Target maximum atomic spin moment in crystals that contain zinc

Goal: find one of 9 crystals that contain zinc with a maximum atomic spin moment of 3.224 μB, within 0.100 μB. Candidates are calculated one by one with PBEsol in GPAW.

Earlier calculations give the volume per atom of every candidate. The values are listed below.

| candidate | volume per atom (Å³) |
|---|---|
| ZnFeCuMo (P4mm) | 12.9 |
| LaMnZn2 (P4/mmm) | 18.3 |
| ZnCo3NiCu3 (P-6m2) | 11.1 |
| Mg2ZnNiF8 (P-1) | 11.2 |
| Mg4Zn2CoNiF16 (P-1) | 11.2 |
| MnZnS2 (P-3m1) | 16.2 |
| Sc4MnZnSe8 (F-43m) | 23.3 |
| VZn2Ge (P4/mmm) | 13.8 |
| Mn3ZnC (Pm-3m) | 10.9 |

The choice follows a trend seen in earlier results for crystals that contain zinc. When the volume per atom is larger, the maximum atomic spin moment is mostly larger too.

First we calculate Mg4Zn2CoNiF16. The maximum atomic spin moment is 2.623 μB. Below the target, so we move to a larger volume per atom. VZn2Ge has 13.8 Å³ and gives 0.613 μB. VZn2Ge goes the wrong way. The volume per atom alone does not decide the result. We continue. Since the value falls short of the target, the search moves to a larger volume per atom. Sc4MnZnSe8, at 23.3 Å³, gives 4.047 μB. This is too high. So a crystal with a smaller volume per atom is next: LaMnZn2, with 18.3 Å³. It gives 3.229 μB. The search is complete. This is the crystal it was looking for.